To find, among 8 crystals with the half-Heusler structure, the one with a longitudinal speed of sound of 4.404 km/s, within 0.060 km/s, I calculated the candidates one by one using PET-MAD-S 1.6+D3(BJ) in UPET. For each candidate, the volume per atom is known from earlier calculations. Here they are:

| candidate | volume per atom (Å³) |
|---|---|
| HfNF | 11.213 |
| LiHgP | 18.544 |
| TaRuP | 16.457 |
| TaRuBi | 20.019 |
| TaRuAs | 17.187 |
| ZrPtGe | 19.339 |
| HfPtSi | 18.372 |
| HfPtGe | 18.877 |

The choice was guided by earlier results for crystals with the half-Heusler structure, where those with a larger volume per atom mostly have a lower longitudinal speed of sound.

The first candidate was TaRuP, with a longitudinal speed of sound of 5.638 km/s. This was too high, which called for a larger volume per atom. I chose TaRuBi at 20.019 Å³, and the result was 4.422 km/s. This is therefore the crystal the search was meant to find, reached after two runs.